### The in-plane stress of Ga5InN6 (P3m1) as a function of biaxial strain in the (0001) plane, and where it meets the target

To see at which biaxial strain in the (0001) plane Ga5InN6 (P3m1) attains an in-plane stress of -2.1 GPa, within 0.4 GPa, we run a sequence of calculations with r2SCAN in the unnamed code. The calculations are limited to a fixed set of settings, namely -1, -0.5, +0.5 and +1 %, and no values in between are available.

We begin at +0.5 % and obtain 1.9 GPa.
The value so far is too high. Since more stretching needs more tensile stress, the next setting should lie on the side this indicates, and so we take -1 %, which gives -4.1 GPa.
The straight line through the two most recent results crosses the target close to -0.50 %. So we run at -0.5 %, the nearest setting, and get -2.0 GPa.
The result is close enough to the target of -2.1 GPa, and no further runs are needed.